### Locating the number of layers that yields the required minimum direct gap in SnS2 (P6_3mc)

Runs with PBE+D3 in GPAW are used to determine the number of layers at which SnS2 (P6_3mc) has a minimum direct gap of 1.903 eV, within 0.010 eV. The crystal structures were relaxed beforehand with r2SCAN+D3(BJ). Calculations are available only at 1, 2, 3 and 4 layers.

A first run at 3 layers yields 1.696 eV. This is too low, and a single run does not show which way to move, so a second run is made at 2 layers. It gives 1.764 eV. The last step went the right way but not far enough, so the next run is at 1 layer. It gives 1.897 eV. This meets the target within the tolerance, so the search is complete after three runs.